**Picking a candidate from crystals that contain lutetium with a given density**

To find which of 9 crystals that contain lutetium has a density of 6.50 g/cm³ within 0.20 g/cm³, I calculated the density for one candidate at a time with PET-OMAD-S in UPET 0.3.1.

The mean atomic mass of each candidate, known in advance, is listed here.

| candidate | structure | mean atomic mass (u) |
|---|---|---|
| LuRuB | P-62m | 95.6 |
| LuAuSn | P6_3mc | 163.5 |
| Cs3LuBr6 | Fm-3m | 105.3 |
| LuNbO4 | I4_1/amd | 55.3 |
| Lu2Au2GeSn | P3m1 | 155.9 |
| Lu2Pt2BiSb | R3m | 178.5 |
| LuInPd2 | Heusler | 125.7 |
| LuIn3 | Cu3Au type | 129.9 |
| LuMg | CsCl type | 99.6 |

A rule of thumb from earlier work on crystals that contain lutetium: where the mean atomic mass is higher, the density is mostly higher. This guides the choice here.

1. The calculation for LuMg, the first candidate, gives 6.73 g/cm³.
2. That is too high, so the next candidate should have a lower mean atomic mass: LuRuB, with 95.6 u. It gives 11.63 g/cm³.
3. So LuRuB didn't follow the trend. Its result is further off, and the mean atomic mass is evidently not all that counts. To bring the value down, the next candidate needs a lower mean atomic mass. That is LuNbO4, with 55.3 u, which gives 6.51 g/cm³.

So this crystal is the one, found after three runs.